This entry determines the biaxial strain in the (100) plane at which Ga2InSb3 (I-4m2) attains a maximum zone-centre phonon frequency without LO shift of 203 cm⁻¹, within a tolerance of 1 cm⁻¹. The calculations use PBEsol and were run in VASP 6.6.1. It should be understood that results can be obtained solely at -1.2, 0, +1.2 and +2.4 %.

The initial run is made at 0 %. It gives 208 cm⁻¹. The value exceeds the target. One run alone does not indicate the direction of change, so a further run follows at +1.2 %, giving 207 cm⁻¹. The previous step was in the correct direction but insufficient. Continuing to +2.4 % gives 203 cm⁻¹. This result agrees with the target of 203 cm⁻¹ within the tolerance, and the search ends after three runs.